Locating a crystal with a specified maximum zone-centre phonon frequency without LO shift among crystals of space group I4/mmm

The question was which of 10 crystals of space group I4/mmm had a maximum zone-centre phonon frequency without LO shift of 515 cm⁻¹, within 70 cm⁻¹. The maximum zone-centre phonon frequency without LO shift was calculated for one candidate at a time with PBE in Quantum ESPRESSO 7.5. The table below lists the volume per atom of the candidates, as obtained in earlier calculations.

```
candidate  volume per atom (Å³)
BaC2                     23.334
MgC2                     12.498
Ba4Sb2O                  36.678
MnAu2                    16.877
CaC2                     16.094
Pb3SeS2                  28.057
SrSi2                    28.478
Bi2SeO2                  19.191
SrC2                     19.255
HfMo2Si2                 16.451
```

Among crystals of space group I4/mmm, earlier results had shown that a larger volume per atom was mostly accompanied by a lower maximum zone-centre phonon frequency without LO shift. I used this to choose the next candidate. The calculation for MnAu2, the first candidate, gave 174 cm⁻¹. The value fell short of the target, and MgC2, whose volume per atom of 12.498 Å³ was smaller, was calculated next. It gave 1906 cm⁻¹. A straight line through the last two results placed the target at a volume per atom of about 16.015 Å³. Of the remaining candidates, CaC2 came nearest, with 16.094 Å³, and gave 1875 cm⁻¹. The result was too high. A candidate with a larger volume per atom was therefore chosen, HfMo2Si2 at 16.451 Å³, and it gave 520 cm⁻¹. With this result the crystal being looked for had been found, after four runs.